A hunt through crystals that contain titanium for a given longitudinal speed of sound

There are 11 crystals that contain titanium to choose from. We want one with a longitudinal speed of sound of 7.020 km/s, give or take 0.100 km/s. Each candidate is calculated in turn with SevenNet-l3i5+D3(BJ) in SevenNet.

Earlier calculations give the volume per atom of each candidate. The table lists them.

\begin{tabular}{lrr}
\hline
candidate & structure & volume per atom (Å³) \\
\hline
Mg2TiGeO6 & Cc & 12.2 \\
Ti2NiPtGe2 & P-4m2 & 15.9 \\
Ti2SN2 & Cmc2\_1 & 16.9 \\
BaSrZrTiO6 & F-43m & 13.6 \\
MgTi2NiO6 & R3 & 10.2 \\
ZrTiZn2O6 & R3 & 11.1 \\
Y4Hf3TiO14 & R-3m & 12.7 \\
HfTi2Pb3O9 & Cm & 13.2 \\
Ti2SiGeO8 & I-4m2 & 10.2 \\
BaSrHfTiO6 & Pmm2 & 13.5 \\
ZrHfTiSnO8 & P2 & 13.6 \\
\hline
\end{tabular}

Earlier results give a useful hint, at least for crystals that contain titanium. The volumes per atom and longitudinal speeds of sound mostly move in opposite directions. So a candidate with a larger volume per atom likely has a lower longitudinal speed of sound.

The search begins with MgTi2NiO6. The calculation gives 7.785 km/s.

To bring the value down, we need a larger volume per atom. ZrTiZn2O6 has 11.1 Å³ and gives 6.980 km/s.

This is the crystal the search was looking for.